**Search for a chosen bulk modulus among crystals that contain aluminium**

Which of 10 crystals that contain aluminium has a bulk modulus of 71.8 GPa, within 5.0 GPa? The bulk modulus is calculated for one candidate at a time, with PBE in VASP.

The table lists the candidates with their formation energy. The values come from earlier calculations.

```
candidate  structure  formation energy (eV/atom)
Sc2AlN3       I4/mmm                     -1.5682
AlNiCu          Imm2                     -0.3486
Al4SbAs3        Pmm2                     -0.3857
AlH3            R-3c                     -0.0037
Al2SbAs         P3m1                     -0.2812
Ca2NbAlO6     P4/mmm                     -2.9439
Al3As2P           Cc                     -0.5322
AlInCu2O4       C2/m                     -1.5514
Al2Ga2PN3       P3m1                     -0.6456
Al4As3P         Pmm2                     -0.5182
```

Among crystals that contain aluminium, a higher formation energy mostly goes with a lower bulk modulus, according to earlier results. The search made use of this.

1. The search begins with AlInCu2O4, which gives 139.0 GPa.
2. The result is above the target. So the next candidate has a higher formation energy: Al3As2P, at -0.5322 eV/atom. It gives 72.3 GPa.

This is the crystal that was looked for. No further crystals were checked.